We want to know the thickness of a film with (110) faces for which the minimum direct gap of AlP (zinc blende) comes to 1.862 eV within 0.050 eV. Calculations with SCAN, carried out in VASP 6.6.1, will tell us. All calculations start from structures that were relaxed with r2SCAN in a previous step. For this task, the runs have been set up at 5.8, 9.7, 13.5 and 17.4 Å and at no other settings.

We begin with a run at 13.5 Å, which gives 1.707 eV.

The value lies below the target. Since one run does not show the direction, we try 5.8 Å next, which gives 0.792 eV.

The last step went the wrong way, so we try 17.4 Å, on the other side, which gives 1.844 eV.

This meets the target of 1.862 eV within the tolerance, and the search is complete.